**Tuning the lattice parameter a of GaN (zinc blende) by pressure**

We searched for the pressure that brought the lattice parameter a of GaN (zinc blende) to 4.5287 Å, to within 0.0020 Å, using PBE calculations in SIESTA 5.4.2. Only a fixed set of settings was available for the simulations: 0, 1.5, 3 and 4.5 GPa.

At 0 GPa, the starting point, the result was 4.5651 Å. The value so far was too high. Since pressure usually shortens the lattice parameters, the next run used 1.5 GPa, which gave 4.5511 Å.

A straight line through the last two runs reached the target at about 3.9 GPa. The nearest available setting was 4.5 GPa, which gave 4.5274 Å. That settled it. The result lay within the tolerance, and three runs had been enough.

The table below lists every run described above, in the order in which it was made.

\begin{tabular}{lr}
\hline
pressure (GPa) & a (Å) \\
\hline
0 & 4.5651 \\
1.5 & 4.5511 \\
4.5 & 4.5274 \\
\hline
\end{tabular}